Calculations with SevenNet-l3i5+D3(BJ) in SevenNet are used to answer one question: at which strain along [0001] under uniaxial stress does La2O3 (P-3m1) reach a uniaxial stress of -0.93 GPa, within 0.20 GPa? Only a fixed set of settings can be run: -2, -1, +1 and +2 %.

We start at +1 %. The result is 0.89 GPa. Here the result is too high. Since more stretching needs more tensile stress, we can tell where to look rather than guess. The next run uses -2 %, and it yields -1.75 GPa. Drawing a straight line through the last two results, we expect the target near -1.1 %. We run at -1 %, the closest setting available, and obtain -0.87 GPa. This is within the tolerance of the target, so the search ends after three runs.